### Adjusting share of Ge replaced by Si to reach a target formation energy for Pt3Ge2 (Cmcm)

This search looks for the share of Ge replaced by Si at which the formation energy of Pt3Ge2 (Cmcm) equals −0.5386 eV/atom within 0.0100 eV/atom. Each run is a PBE calculation in GPAW 26.7.0. The available settings are 0, 25, 50, 75 and 100 %. I cannot run the calculation at any other value.

At 100 %, the first calculation yields −0.6189 eV/atom. Because the first run, at the end of the range, gave a value that was too low, I could only move in one direction. I chose 75 % and obtained −0.5737 eV/atom.

A straight line through the last two runs reaches the target at about 56 %. The nearest available setting is 50 %, which gives −0.5346 eV/atom. That is within the tolerance, so the search stops here.

For reference, here are all the runs from this workflow in the order in which they were carried out.

```
share replaced (%)  formation energy (eV/atom)
100                                    −0.6189
75                                     −0.5737
50                                     −0.5346
```